## Tuning the transverse speed of sound of GaBP2 (R3m) by varying the shear strain between [0001] and [1-100]

Goal: the shear strain between [0001] and [1-100] at which GaBP2 (R3m) has a transverse speed of sound of 4.609 km/s, within 0.001 km/s. Calculations with PBEsol in Quantum ESPRESSO. The settings are limited to 0, +1.8, +3.6 and +5.4 %.

Run 1, at 0 %, gives 4.612 km/s. With the first run at an end of the range and its value too high, only one direction is left. Running +3.6 % gives 4.532 km/s. Since the target falls between 0 % and +3.6 %, +1.8 % is tried. It gives 4.609 km/s. That meets the target of 4.609 km/s within tolerance after three runs. Search complete.